This memo tracks a search over 11 crystals of three elements. Target band gap: 0.796 eV, within 0.100 eV. Runs use LDA in PySCF, one crystal at a time. Geometry relaxation was done with a different method, PBE, before these calculations. Candidates and their known mean atomic mass:

| candidate | structure | mean atomic mass (u) |
|---|---|---|
| Ga2PN | P3m1 | 46 |
| PbAs2S4 | Pnma | 69 |
| MoAsP | Cmc2_1 | 67 |
| HfGeO4 | P-4m2 | 53 |
| Sn2SeS3 | R-3m | 69 |
| Al4Sb3As | P-43m | 69 |
| K2SnCl6 | Fm-3m | 46 |
| Li8ZrO6 | R-3 | 16 |
| GaBBi2 | P3m1 | 125 |
| LaAuO2 | P-6m2 | 92 |
| LaAlO3 | P6_3/mmc | 43 |

In earlier results for crystals of three elements, mean atomic mass and band gap mostly move in opposite directions. A higher mean atomic mass points to a smaller band gap. The next candidate is picked on that basis. Start: Al4Sb3As, with a band gap of 0.675 eV. Too low, so we look for a lower mean atomic mass. MoAsP has 67 u. It gives 0.000 eV. For MoAsP the result moved away from the target. The mean atomic mass is a rough guide only. We continue. We're below the target, so we pick HfGeO4, whose mean atomic mass of 53 u is lower. That gives 0.843 eV. The target was 0.796 eV. This crystal meets it, so the search stops.